I had 12 films with (100) faces and wanted one with a minimum direct gap of 1.51 eV, give or take 0.10 eV. Using PBE in GPAW, I calculated the minimum direct gap for one candidate after another. Before choosing, it helps to look at the mean nearest-neighbour distance of the candidates, which earlier calculations have already supplied. The table below gathers them.

```json
[
  {"candidate": "Ga3In2As5(100)", "crystal structure": "Imm2", "film": "4.2 Å", "mean nearest-neighbour distance (Å)": 2.48},
  {"candidate": "In3AsP2(100)", "crystal structure": "I-4m2", "film": "6.4 Å", "mean nearest-neighbour distance (Å)": 2.58},
  {"candidate": "HfO2(100)", "crystal structure": "P4_2/mnm", "film": "7.3 Å", "mean nearest-neighbour distance (Å)": 2.02},
  {"candidate": "ZrTiO4(100)", "crystal structure": "P2_1", "film": "9.9 Å", "mean nearest-neighbour distance (Å)": 1.95},
  {"candidate": "SiO2(100)", "crystal structure": "Pna2_1", "film": "5.1 Å", "mean nearest-neighbour distance (Å)": 1.64},
  {"candidate": "Al3AsP2(100)", "crystal structure": "I-4m2", "film": "7.9 Å", "mean nearest-neighbour distance (Å)": 2.37},
  {"candidate": "SrTiO3(100)", "crystal structure": "I4/mcm", "film": "11.1 Å", "mean nearest-neighbour distance (Å)": 2.01},
  {"candidate": "CuAgAs2Te2(100)", "crystal structure": "Pmn2_1", "film": "6.5 Å", "mean nearest-neighbour distance (Å)": 2.53},
  {"candidate": "GaB2As3(100)", "crystal structure": "Imm2", "film": "3.6 Å", "mean nearest-neighbour distance (Å)": 2.08},
  {"candidate": "ZrO2(100)", "crystal structure": "Pca2_1", "film": "10.6 Å", "mean nearest-neighbour distance (Å)": 2.02},
  {"candidate": "LiBeAs(100)", "crystal structure": "P4/nmm", "film": "7.5 Å", "mean nearest-neighbour distance (Å)": 2.36},
  {"candidate": "GeSe2(100)", "crystal structure": "Fdd2", "film": "12.7 Å", "mean nearest-neighbour distance (Å)": 2.37}
]
```

Earlier results offer a useful hint for films with (100) faces. Those with a larger mean nearest-neighbour distance mostly have a smaller minimum direct gap, so I chose with that in mind. The search opens with SrTiO3(100), whose minimum direct gap turns out to be 2.54 eV. Since the value is too high, I chose GaB2As3(100), with a mean nearest-neighbour distance of 2.08 Å, which is larger. The result is 1.56 eV. This is the crystal I was looking for, and the search ends after two runs.